Goal: the strain along [1-100] under uniaxial stress at which ZnSnO3 (R3c) has a density of 6.502 g/cm³, within 0.004 g/cm³. Calculations with PET-OMat-S in UPET 0.3.1. Runs are possible only at 0, +1.2, +2.4 and +3.6 %.

The first setting, 0 %, gives 6.559 g/cm³. Value too high. Because stretching a crystal usually lowers its density, the search moves to +2.4 %. Result: 6.504 g/cm³. That meets the target of 6.502 g/cm³ within tolerance after two runs. Search complete.